**Finding the pressure that gives Ta2NbVO10 (Amm2) the minimum direct gap we want**

Our task is to find the pressure at which Ta2NbVO10 (Amm2) has a minimum direct gap of 1.99 eV, within 0.01 eV. We shall do this by running PBE calculations in SIESTA. Only the following settings are available for the runs: 0, 5, 10, 15 and 20 GPa.

At 20 GPa, the first run comes out at 1.79 eV. Because the first run was already at an extreme setting and came out too low, only settings in the other direction remain. We therefore move to 15 GPa, which gives 1.88 eV. A straight line through the last two runs reaches the target at about 8.9 GPa. The nearest setting available is 10 GPa, which gives 1.94 eV. Fitting a straight line to the last two runs puts the target at about 5.8 GPa. Running at the nearest available setting, 5 GPa, we obtain 1.99 eV. This is within the tolerance, so the search ends here.

The table below lists every run described above, in the order in which they were carried out.

```
pressure (GPa)  minimum direct gap (eV)
20                                 1.79
15                                 1.88
10                                 1.94
5                                  1.99
```